This brief looks among 13 crystals of space group P4/nmm that contain silicon for one with a maximum zone-centre phonon frequency without LO shift of 441.30 cm⁻¹, with a tolerance of 5.00 cm⁻¹. Runs use PBEsol in the unnamed plane-wave code, one candidate at a time. Earlier calculations give the mean nearest-neighbour distance of each candidate:

```
candidate	mean nearest-neighbour distance (Å)
TiPdSi	2.57
HfTiSi	2.67
ScTiSi	2.70
TiTaSi	2.58
MoSiGe	2.60
TiVSi	2.46
TiSiN2	1.89
ZrTaSi	2.73
WSiAs	2.55
PdSiGe	2.53
HfTaSi	2.70
YMnSi	2.56
TaSiP	2.54
```

Among crystals of space group P4/nmm that contain silicon, a larger mean nearest-neighbour distance has mostly gone with a lower maximum zone-centre phonon frequency without LO shift in earlier results. This guides which candidate I try next.

1. My first run is for PdSiGe. The maximum zone-centre phonon frequency without LO shift is 408.69 cm⁻¹.
2. The result is below the target. Next is TiVSi, whose mean nearest-neighbour distance is smaller at 2.46 Å. It gives 438.88 cm⁻¹.

The result is close enough to 441.30 cm⁻¹. I take this crystal as the answer.